Goal: a density of 8.60 g/cm³ for TiSiPb2O6 (P4/mmm), within 0.02 g/cm³, by choosing the pressure. Method: PBE, run in VASP. Runs are available only at 0, 2.5, 5 and 7.5 GPa.

At 0 GPa, the first run yields 8.48 g/cm³. So far the value is too low. We know that pressure raises the density. The search therefore moves to 5 GPa. The result is 8.70 g/cm³.

The last two runs define a straight line. That line hits the target at roughly 2.7 GPa. The run at 2.5 GPa, the nearest setting, gives 8.59 g/cm³. The result is close enough to 8.60 g/cm³. The search is complete after three runs.